This section locates, by vdW-DF-C09 calculations in SIESTA, the pressure for which the density of TaAl3 (I4/mmm) equals 7.165 g/cm³ within 0.040 g/cm³. Calculations are available only at 0, 4, 8 and 16 GPa.

We begin at 0 GPa, which gives 6.893 g/cm³. It is known that pressure raises the density. As the result was too low, the search moved to 8 GPa and obtained 7.269 g/cm³.

The linear estimate from the last two runs places the target near 5.8 GPa. We run at 4 GPa, the closest available setting, and obtain 7.091 g/cm³. Between 4 GPa and 8 GPa, two adjacent settings, the result passes through 7.165 g/cm³ without either run falling within the tolerance. The search thus ends without a match. The nearest result, 7.091 g/cm³, belongs to 4 GPa, and interpolation places the target at about 5.7 GPa.